The task is to find the share of P replaced by N that gives Al4AsP3 (Amm2) a density of 3.6 g/cm³, to within 0.1 g/cm³. The density is calculated with PBEsol in VASP. Runs are possible at 0, 33.3, 66.7 and 100 % and at no other setting.

Starting at 66.7 %, we obtain 3.3 g/cm³. With the value below the target, a probe at 33.3 % follows. It returns 3.0 g/cm³.

This moved the result further from the target. The opposite side is tried next, at 100 %, with a result of 3.6 g/cm³. At 100 %, the value of 3.6 g/cm³ lies within the tolerance. The search ends after three runs.